### Matching a target minimum direct gap within a set of crystals that contain strontium

Which of 10 crystals that contain strontium has a minimum direct gap of 1.67 eV, within 0.08 eV? To find out, we calculate the minimum direct gap for one candidate after another with PBE in VASP 6.6.1. The table below collects the formation energy for every candidate, taken from earlier calculations.

| candidate | structure | formation energy (eV/atom) |
|---|---|---|
| SrCaTiO4 | I4mm | -3.0618 |
| BaSrZrSnO6 | I-4 | -2.7752 |
| BaSr2Ti3O9 | Cmmm | -3.1326 |
| BaSr2Ti3O9 | P4/mmm | -3.1342 |
| Sr2HfO4 | I4/mmm | -3.1989 |
| K2SrSnCl6 | P4/mmm | -1.7942 |
| SrCaPt3O8 | R3m | -1.3783 |
| BaSrZr2O6 | R3m | -3.2818 |
| Sr2MgMoO6 | I4/m | -2.6717 |
| SrCaTi2O6 | P4mm | -3.1360 |

To pick candidates, we rely on what earlier results for crystals that contain strontium show: those with a higher formation energy mostly have a smaller minimum direct gap.

The first candidate is SrCaTi2O6, and its minimum direct gap comes out as 2.46 eV.

The target lies below this value. The next crystal should have a higher formation energy, and Sr2MgMoO6, at -2.6717 eV/atom, is chosen. Its result is 2.21 eV.

From a straight line through the previous two points, the target should correspond to a formation energy near -1.6688 eV/atom. K2SrSnCl6, with -1.7942 eV/atom, is the closest candidate left and comes out at 1.72 eV.

This is the crystal we were looking for, so the search ends here, after three runs.